**A target density of states near the Fermi level among crystals that contain tin**

Below, 9 crystals that contain tin are examined one at a time until one has a density of states near the Fermi level within 0.010 states/eV per atom of 0.292 states/eV per atom. Each density of states near the Fermi level is calculated with LDA+SOC in VASP. The structures used here are not relaxed with the same method. They were relaxed earlier with PBEsol.

The table below gives the mean atomic mass of every candidate, which is known beforehand.

| candidate | structure | mean atomic mass (u) |
|---|---|---|
| SnGeSiC | P3m1 | 57.9 |
| HgSnBi2 | R3m | 184.3 |
| TaGeSnC | P3m1 | 96.1 |
| Si3Sn2Pb3 | P3m1 | 117.9 |
| NaSn | P4/mmm | 70.8 |
| Ni3Sn2S2 | R-3m | 68.2 |
| GeSnPbC | P3m1 | 102.6 |
| MgSnBi2 | R3m | 140.2 |
| ZnSnBi2 | R3m | 150.5 |

The choice is guided by what earlier results show for crystals that contain tin: where the mean atomic mass is higher, the density of states near the Fermi level is mostly lower. The search begins with Ni3Sn2S2, and the result is 0.504 states/eV per atom. The value is too high, which points to a higher mean atomic mass. The next choice, Si3Sn2Pb3 at 117.9 u, yields 0.168 states/eV per atom. Drawing a straight line through the last two results, we expect the target near a mean atomic mass of 99.6 u. GeSnPbC, with 102.6 u, is the nearest remaining candidate and gives 0.287 states/eV per atom. So this is the crystal that was looked for, and no further candidates need to be checked.